At which strain along [001] under uniaxial stress does the volume per atom of B3AsO6 (C2) reach 10.501 Å³, within 0.020 Å³? This is answered with LDA calculations in VASP. The accessible settings are limited to 0, +1, +2 and +3 %, and no intermediate values can be run.

Starting at 0 %, the result is 10.275 Å³.

So far the result is too low, and stretching a crystal usually gives it more volume. This points to +2 % as the next setting, which yields 10.499 Å³. Here the result falls within the tolerance, which concludes the search.